### The ionisation energy of films that contain chlorine: looking for a match

Using HSE06@PBE in GPAW 26.7.0, we calculate the ionisation energy of 11 films that contain chlorine, one at a time, until we find one at 5.4 eV within 0.1 eV. The atomic positions and cell shapes were relaxed in advance, using PBEsol.

From earlier calculations, we already know the band gap of each candidate. The table below lists these values.

| candidate | crystal structure | film | band gap (eV) |
|---|---|---|---|
| ZnCl2(110) | I-42d | 9.7 Å | 5.3 |
| Cs2SnCl6(110) | Fm-3m | 3.7 Å | 4.5 |
| KTlCl2(10-10) | P-3m1 | 15.0 Å | 4.6 |
| NaCl(110) | rock salt | 7.9 Å | 5.6 |
| PbClF(100) | P4/nmm | 4.1 Å | 4.8 |
| Na3Li3I2Cl4(110) | P2/m | 6.9 Å | 5.0 |
| CsTlICl(110) | P4mm | 6.8 Å | 4.0 |
| Li3AgPCl(11-20) | R3m | 10.6 Å | 2.3 |
| Al2Ga2SbP2Cl3(100) | – | 10 Å, Sb at the surface | 2.0 |
| Cs2HfCl6(111) | Fm-3m | 11.9 Å | 5.9 |
| NaAgBrCl(11-20) | R3m | 8.1 Å | 3.7 |

Among films that contain chlorine, a larger band gap usually goes with a higher ionisation energy, according to earlier results. This helps us decide which candidate to try next.

First up is PbClF(100). Its ionisation energy is 7.8 eV. Too high. The next candidate should have a smaller band gap, so we pick Al2Ga2SbP2Cl3(100), with 2.0 eV, and get 5.4 eV. So this crystal is the one we were searching for, and we can stop here.